Task: find the biaxial strain in the (001) plane at which the mean nearest-neighbour distance of WMoO6 (Pmm2) reached 1.7820 Å, within 0.0020 Å. Calculations were run with LDA in SIESTA 5.4.2. Only the settings -4.5, -3, -1.5 and 0 % were available for runs.

Run 1 was made at 0 % and gave 1.8226 Å. Since the value was too high and stretching a crystal usually moves its atoms apart, the setting was moved to -3 %. That run gave 1.7928 Å. The last two results, joined by a straight line, put the target near -4.1 %. The next run was at -4.5 %, the closest available, and gave 1.7823 Å. That met the target within the tolerance. The search was closed after three runs.